We want the pressure at which Lu2TlAg (Heusler) has a Fermi velocity of 3.961 ×10⁵ m/s, give or take 0.010 ×10⁵ m/s. To find it we run r2SCAN calculations with VASP. What we have to work with is a fixed set of settings, namely 0, 1.5, 3, 4.5 and 6 GPa.

First we try 0 GPa. That gives 4.084 ×10⁵ m/s.

The first run lay at the limit of the available settings, and its value is too high. Of the settings left, 3 GPa is taken next. The result is 3.963 ×10⁵ m/s.

That does it: at 3 GPa we get 3.963 ×10⁵ m/s, which meets the target of 3.961 ×10⁵ m/s, after two runs.